This example shows how to search 8 crystals of space group R3m that contain nitrogen for a longitudinal speed of sound of 8.873 km/s, to within 0.200 km/s, by calculating the longitudinal speed of sound of one candidate at a time with PBE in the unnamed code.

From earlier calculations we already know the mean nearest-neighbour distance of each candidate:

\begin{tabular}{lr}
\hline
candidate & mean nearest-neighbour distance (Å) \\
\hline
BaSrCa2N2Cl2 & 2.6645 \\
Sc3AlInN5 & 2.2172 \\
YSc3AlN5 & 2.2402 \\
Sc3AlGaN5 & 2.1755 \\
Mg4Si3SnN8 & 1.8352 \\
BaCaNCl & 2.6859 \\
YSc3GaN5 & 2.2595 \\
YSc3InN5 & 2.2959 \\
\hline
\end{tabular}

Earlier results for crystals of space group R3m that contain nitrogen show that those with a larger mean nearest-neighbour distance mostly have a lower longitudinal speed of sound. We use this to guide our choice. The search starts with BaCaNCl, for which we obtain 4.375 km/s. The result is below the target, so the next candidate should have a smaller mean nearest-neighbour distance. We choose Sc3AlGaN5, with 2.1755 Å, and get 8.792 km/s. That is close enough to the target of 8.873 km/s, so the search ends with this crystal.